Finding the biaxial strain in the (001) plane that gives Si3Ge4Sn (Amm2) a set volume per atom

GPAW calculations with r2SCAN guide the search. The target is a volume per atom of 23.79 Å³ for Si3Ge4Sn (Amm2), within 0.05 Å³. We vary the biaxial strain in the (001) plane. Our data set gives results at -1.2, 0, +1.2 and +2.4 % only.

We start at 0 %. The result is 23.10 Å³. Here stretching a crystal usually gives it more volume. Our result is too low, so +2.4 % is the sensible next step. It yields 23.79 Å³. The result is within the tolerance, so no further run is needed.